I want to find the pressure at which Al3GaB2N6 (P3m1) has a mean nearest-neighbour distance of 1.7298 Å, to within 0.0010 Å. The runs use PET-OMat-S in UPET 0.3.1. The setup allows runs at 0, 2.5, 5 and 10 GPa, with no settings in between or beyond these.

First run: at 0 GPa, the value is 1.7349 Å. So far the result is too high. It is known that pressure usually brings the atoms closer together. That points to 2.5 GPa as the next setting, and it gives 1.7291 Å. The result is within the tolerance, so no further runs are needed. The search took two runs in total.